This search looked for the share of Ge replaced by Ti at which GeO2 (Pbcn) had a lattice parameter b of 5.3716 Å, within 0.0020 Å. All runs used PBEsol in VASP. Only the settings 0, 25, 50, 75 and 100 % were accessible to the calculations.

A first run was made at 25 %. It gave 5.3686 Å. The value was below the target. Since a single run gave no direction, we tried 50 % next, which gave 5.3729 Å. This was close enough to the target, and we stopped the search at that point. An interpolation between the runs gave about 42.4 % as the setting for exactly 5.3716 Å.